Calculations with PET-OMAD-S, carried out in UPET, were used to determine the pressure at which the mean nearest-neighbour distance of Ba2ZrTiO6 (Fm-3m) equals 2.10 Å within 0.01 Å. Calculations are available only at the following settings: 0, 5, 10 and 20 GPa.

Starting at 0 GPa, the value obtained is 2.17 Å.

As pressure usually brings the atoms closer together, and the value obtained so far was too high, the search continued with 5 GPa. The result was 2.15 Å.

From the last two points, a linear estimate puts the target at roughly 17.5 GPa. The nearest setting is 20 GPa, where the result is 2.10 Å.

The search therefore ends, having required three runs in total.